**Which of the crystals that contain boron has the effective hole mass we want**

We search 13 crystals that contain boron for an effective hole mass of 0.738 mₑ, within 0.040 mₑ, calculating one candidate at a time with GLLB-SC in GPAW. Before these calculations, we relax the crystal structures with a different method, PBE. The table below collects the band gap of each candidate, as earlier calculations give it.

```
candidate   structure  band gap (eV)
ScGa2BP4           Pm           1.42
GaBP2            P3m1           0.79
Ba2MgB6O12        R-3           9.03
B6P              R-3m           3.58
Ga2B3As2N3         Cm           0.99
Sc4Ga3BN8          Pm           3.31
B6Sb             R-3m           2.88
Ga4B3P7            Cm           1.18
ScGa2BN4           Pm           3.57
Al4InBN6         P3m1           2.42
AlGaBN3          P3m1           4.91
BN           wurtzite           7.76
ScBN2          Pna2_1           3.54
```

Among crystals that contain boron, a larger band gap mostly goes with a larger effective hole mass, judging by earlier results. That guides our choice here. Our first calculation, for GaBP2, gives an effective hole mass of 0.332 mₑ. Too low. We move to a larger band gap and take Al4InBN6, whose band gap is 2.42 eV. It gives 0.847 mₑ. Fitting a straight line to the last two results, we land at a band gap of roughly 2.08 eV. Among those left, ScGa2BP4 is closest with 1.42 eV, and it gives 0.714 mₑ. That is the one we want, so we stop the search after three runs.